### Matching a given formation energy among crystals of space group Pm that contain nitrogen

This section searches 14 crystals of space group Pm that contain nitrogen for one whose formation energy is -0.9334 eV/atom, within 0.0600 eV/atom. Each candidate is calculated separately with PBEsol in VASP 6.6.1.

The candidates and their volumes per atom, taken from earlier calculations, are as follows.

```
candidate      volume per atom (Å³)
Rb2Se3N2O3                   25.520
ScGa2BN4                     10.601
YSc2AlN4                     13.405
Sc2Al3B3N8                    9.425
Rb2S3N2O3                    21.794
AlGaB4N6                      7.480
Al5Ga2InAs6N2                19.558
GeSn2N4                      14.833
SiGe2Sn3N8                   13.921
Si3Sn3N8                     13.226
Si5SnN8                      11.339
Zr4HfTiN6                    11.343
ZrHfCN                       12.033
Al2GaBP2N2                   13.211
```

The choice was guided by a trend found in earlier results for crystals of space group Pm that contain nitrogen: where the volume per atom is larger, the formation energy is mostly higher as well. Al5Ga2InAs6N2 is calculated first and gives -0.3973 eV/atom. Since the result is too high, GeSn2N4 is chosen next for its smaller volume per atom of 14.833 Å³. Its calculated value is 0.0976 eV/atom. For GeSn2N4, the value departs from the target against the expected trend. This shows that other factors besides the volume per atom play a part. The search continues. To lower the result, a candidate with a smaller volume per atom is selected: AlGaB4N6 (7.480 Å³), giving -0.9226 eV/atom. This crystal is therefore the one sought.